The aim here is to find the biaxial strain in the (0001) plane at which the in-plane stress of Li3P (P6_3/mmc) reaches -2.16 GPa within 0.30 GPa, using PBEsol calculations in VASP. Runs are available at -2, -1, +1 and +2 % and at no other settings, which means the setting in question can only be one of these.

Starting at -2 %, the calculation gives -2.77 GPa. It is known that more stretching needs more tensile stress. With the current value too low, this pointed the search toward +1 %, and the run there gave 1.20 GPa.

Since the results at -2 % and +1 % bracket the target, -1 %, which lies between them, is tried next. It gives -1.32 GPa. The search ended without a setting inside the tolerance. Between the neighbouring settings -2 % and -1 %, the results bracket -2.16 GPa, yet both miss it by too much. The closest is -2 % with -2.77 GPa, while linear interpolation places the target near -1.6 %.